At which biaxial strain in the (0001) plane does the mean nearest-neighbour distance of CdPbI4 (P3m1) reach 3.141 Å, within 0.001 Å? This was determined by PBE+D3(BJ) calculations in the unnamed plane-wave code. Calculations are available only at 0, +1.2, +2.4 and +3.6 %.

The value obtained at 0 %, the starting point, is 3.121 Å. So far the value is too low. It is known that stretching a crystal usually moves its atoms apart. The search therefore continues with +2.4 %, and the result is 3.141 Å. The result is within the tolerance, so no further runs are needed. The search required two runs in total.